Which strain along [001] under uniaxial stress gives Si3Ge2PbC2 (Pm) the wanted mean nearest-neighbour distance

I looked for the strain along [001] under uniaxial stress at which the mean nearest-neighbour distance of Si3Ge2PbC2 (Pm) comes to 2.1391 Å, within 0.0005 Å, using PBE in GPAW 26.7.0. Settings other than -1, 0, +1 and +2 % cannot be run.

The first run, at 0 %, gives 2.1336 Å. The value so far is too low. Since stretching a crystal usually moves its atoms apart, the next run was +2 %, which gave 2.1394 Å.

This meets the target of 2.1391 Å within the tolerance, and the search stops after two runs. An interpolation between the runs places exactly 2.1391 Å at about +1.90 %.